Target: a bulk modulus of 34.08 GPa, within 7.00 GPa, among 12 crystals of four elements. Each candidate is calculated in turn with PET-OMat-S in UPET. Below are the candidates with their mean nearest-neighbour distance, obtained in earlier calculations.

| candidate | structure | mean nearest-neighbour distance (Å) |
|---|---|---|
| Nb4Co4SiGe3 | P-43m | 2.46 |
| In2B2SbP3 | Fmm2 | 2.19 |
| Ge4SnTe4S | R3m | 2.82 |
| Hf2TiVN4 | P4mm | 2.09 |
| Mg4CdSe4S | Imm2 | 2.57 |
| Si3GeSnC | P1 | 2.06 |
| TaNb2WMo | Amm2 | 2.78 |
| Co4PtRuSi6 | I-42m | 2.33 |
| K2Na4MnCl8 | I4/mmm | 2.78 |
| Al3In4As4P3 | R3m | 2.49 |
| Sc2Pd3Ru3C2 | P-4m2 | 2.23 |
| Ge3Sn2Pb2C | R3m | 2.55 |

Earlier results for crystals of four elements show that those with a larger mean nearest-neighbour distance mostly have a lower bulk modulus. This guides the choice of candidates.

Starting with Ge3Sn2Pb2C gives a bulk modulus of 44.85 GPa. Too high. Moving to a larger mean nearest-neighbour distance, the next candidate is TaNb2WMo (2.78 Å), which gives 210.58 GPa. The result for TaNb2WMo moved away from the target, against the rule of thumb, so mean nearest-neighbour distance is not all that counts. The search continues. Next, Ge4SnTe4S, picked for its larger mean nearest-neighbour distance of 2.82 Å because the last value was too high. It returns 29.83 GPa. Target of 34.08 GPa met. This crystal is the one the search was after.